Calculations with PBEsol in GPAW were used to determine at which strain along [010] under uniaxial stress the band gap of GeSn3O8 (P2) comes to 1.278 eV, within 0.004 eV. Runs are available at -1, 0, +1 and +2 % and at no other settings, which means the setting in question can only be one of these.

At 0 %, the first value obtained is 1.254 eV. As the result is too low and the direction of change is not yet known, the next run is placed at -1 %, which yields 1.277 eV. Since the value is within the tolerance, the search ends at this run, having used two runs in total.